For Ba2Ti2N3F3 (Cm), the biaxial strain in the (010) plane giving a density of 5.01 g/cm³, within 0.01 g/cm³, is located through PBE calculations in VASP. Permitted settings for the runs are 0, +0.8, +1.6 and +2.4 %. Intermediate values are not available.

The first run, at 0 %, gives 5.13 g/cm³. The current value is too high, and stretching a crystal usually lowers its density. The search therefore moves to +0.8 %. The result there is 5.07 g/cm³. A straight line through the last two runs reaches the target near +1.60 %. The nearest available setting, +1.6 %, gives 5.01 g/cm³. The result lies within the tolerance, and no further runs are needed.